Finding the strain along [11-20] under uniaxial stress at which Zn3Cd3SeS5 (P3m1) has the desired band gap

For Zn3Cd3SeS5 (P3m1), the strain along [11-20] under uniaxial stress is sought at which the band gap equals 1.038 eV to within 0.004 eV. The calculations use LDA in CP2K. Runs can be carried out at the following settings only: 0, +1, +2 and +3 %.

The search begins at +1 %, with a result of 1.010 eV.

The value is too low, but a single run does not indicate the direction. A second run at +3 % gives 0.957 eV.

Drawing a straight line through the last two results places the target at about −0.1 %. The run is made at 0 %, the nearest setting, and gives 1.038 eV.

This agrees with the target of 1.038 eV within the tolerance. The search stops.

For reference, the runs are collected in the following table in the order carried out.

| strain (%) | band gap (eV) |
|---|---|
| 1 | 1.010 |
| 3 | 0.957 |
| 0 | 1.038 |